Share of Fe replaced by Cu required for a specified density of states near the Fermi level in Fe6NiPt (P-6m2)

The task is to determine the share of Fe replaced by Cu that brings the density of states near the Fermi level of Fe6NiPt (P-6m2) to 0.536 states/eV per atom within 0.002 states/eV per atom. All runs use r2SCAN in VASP 6.6.1. The set of permitted settings is 0, 33.3, 66.7, 83.3 and 100 %. Runs outside this set are not possible.

Run 1 at 66.7 %: 0.586 states/eV per atom. Too high. To establish the direction, the next run is at 100 %, which gives 0.530 states/eV per atom. Between 66.7 % and 100 % the result crosses the target. The run at 83.3 % gives 0.536 states/eV per atom. This satisfies the tolerance, so no further runs are needed. Total: three runs.